For LuF3 (P-3c1), the strain along [0001] under uniaxial stress that gives a mean nearest-neighbour distance of 2.2436 Å, within 0.0006 Å, is sought with MACE-MPA-0 calculations in MACE. Runs can be made at 0, +1.2, +2.4 and +3.6 % and at no other settings.

The first run, at 0 %, gives 2.2545 Å.

The first run used the extreme setting and gave a value that is too high, so only settings on one side remain. The next is +2.4 %, which gives 2.2473 Å.

On a straight line through the last two points, the target lies at about +3.6 %. A run at the nearest setting, +3.6 %, gives 2.2433 Å.

This is within tolerance of the target, 2.2436 Å, and the search ends after three runs.